Of 9 films with (010) faces, which reaches an ionisation energy of 6.328 eV, within 0.090 eV? Calculations with HSE06@PBE in GPAW answer this, one candidate at a time. The crystal structures had been relaxed with PBEsol before these calculations. For each candidate, the band gap from earlier calculations is:

\begin{tabular}{lrrr}
\hline
candidate & crystal structure & film & band gap (eV) \\
\hline
ZnCd2Te3(010) & Imm2 & 13.5 Å & 2.06 \\
Ge2SnTe2Se(010) & Cm & 10.4 Å & 0.69 \\
Nb2O5(010) & Pmmn & 19.3 Å & 3.03 \\
Mg2CdO3(010) & Immm & 6.7 Å & 3.35 \\
Si3GeSn2(010) & Imm2 & 8.3 Å, H-capped & 1.32 \\
GaIn2P3(010) & Imm2 & 12.1 Å & 1.87 \\
Ag2Se(010) & Cmcm & 15.5 Å & 1.62 \\
Ga2InAsP2(010) & Imm2 & 18.0 Å & 1.20 \\
ZnSiN2(010) & Pna2\_1 & 9.4 Å & 3.96 \\
\hline
\end{tabular}

Earlier results for films with (010) faces show that a larger band gap mostly goes with a higher ionisation energy. This guides the choice of candidates.

First candidate: Ge2SnTe2Se(010). Its ionisation energy comes out as 4.697 eV.

The value lies below the target, so Nb2O5(010) is chosen for its larger band gap, 3.03 eV. It yields 6.961 eV.

The last two results, joined by a straight line, suggest a band gap of about 2.38 eV. The nearest candidate still available is ZnCd2Te3(010) at 2.06 eV. It gives 5.569 eV.

The search found no match. By the results and the search rule, the wanted crystal should have a band gap from 2.06 eV to 3.03 eV, and no untried candidate lies in that range. The closest result was 6.961 eV, for Nb2O5(010).